### Matching a set band gap among crystals that contain scandium

Target: a band gap of 0.4 eV, within 0.1 eV, among 11 crystals that contain scandium. Calculations run one candidate at a time, with PBE in FLEUR. Known mean atomic mass of each candidate:

| candidate | structure | mean atomic mass (u) |
|---|---|---|
| YSc4Al2N7 | R3m | 30.05 |
| ScZn3 | P6_3/mmc | 60.27 |
| Sc5InN6 | P2/m | 35.30 |
| Sc5InN6 | C2/m | 35.30 |
| ScAlGa2O6 | Cm | 30.74 |
| Sc2GeTe2Se2 | Imm2 | 82.24 |
| Sc3GaN4 | Pm | 32.58 |
| ScTlS2 | P6_3/mmc | 78.36 |
| Sc2Nb2AgAu | Cm | 96.76 |
| Sc3GaInN5 | R3m | 38.94 |
| ScSb | rock salt | 83.36 |

The choice follows earlier results for crystals that contain scandium: those with a higher mean atomic mass mostly have a smaller band gap.

The search begins with Sc2Nb2AgAu, whose band gap is 0.0 eV.

To raise the result, the next crystal has a lower mean atomic mass: ScSb, at 83.36 u. Its calculation gives 0.0 eV.

That is below the target, so the next candidate should have a lower mean atomic mass: ScTlS2, whose mean atomic mass is 78.36 u. It gives 1.0 eV.

Linear estimate from the last two results: a mean atomic mass of about 81.36 u. Next is Sc2GeTe2Se2 (82.24 u), the closest left, with 0.4 eV.

The search ends here, with this crystal as the answer.